For Mg2Sn (Fm-3m), which biaxial strain in the plane normal to [111] gives a pressure of 0.9 GPa? A result within 0.1 GPa counts. We find out with PBEsol in the unnamed code. Pick from -2.5, -2.08, -1.67, -1.25, -0.83, -0.42, +0.42, +0.83, +1.67, +2.08 and +2.5 %. Those are the only settings we can run.

At +0.42 %, the first run gives −0.3 GPa. With the value too low, we look to what we know: stretching a crystal lowers the pressure in it. This points to −2.08 %, which gives 1.4 GPa. The linear estimate from the last two runs is about −1.34 %. The nearest setting is −1.25 %. There we get 0.8 GPa. That falls within the tolerance. We are done after three runs.

Below is a list of every run just described, kept in the order they were carried out.

```
strain (%)  pressure (GPa)
0.42                  −0.3
−2.08                  1.4
−1.25                  0.8
```